Adjusting the biaxial strain in its plane to reach a set density of states near the Fermi level in HfNbS4 (single layer)

To establish the biaxial strain in its plane that gives HfNbS4 (single layer) a density of states near the Fermi level of 0.37 states/eV per atom (tolerance 0.01 states/eV per atom), a series of PBE calculations was performed with VASP. Runs are available at -2, -1, 0, +1 and +2 % and at no other settings.

The first run was performed at 0 % and gave 0.40 states/eV per atom.

As this exceeds the target and the direction of change was not yet known, we performed a further calculation at +2 %, which yielded 0.49 states/eV per atom.

The last two results, joined by a straight line, point to about −0.7 %. A calculation at the nearest available setting, −1 %, gave 0.37 states/eV per atom.

The result is within the tolerance, and no further runs were needed. In total the search took three runs.